The question is which thickness of a film with (110) faces gives CdTe (zinc blende) a band gap of 1.34 eV, within 0.03 eV. Runs at several settings with PBEsol in GPAW answer it. The crystal structures had been relaxed with LDA before these calculations. For reference, the available settings are 4.5, 6.8, 9.1 and 11.4 Å, and no others.

We begin at 4.5 Å, which gives 2.00 eV. A value above the target at the outermost setting leaves settings on one side only. The next, 9.1 Å, yields 1.48 eV. Since the change was in the right direction but too small, we continue to 11.4 Å, which yields 1.35 eV. With this, the target of 1.34 eV is reached within the tolerance, and no further runs are needed.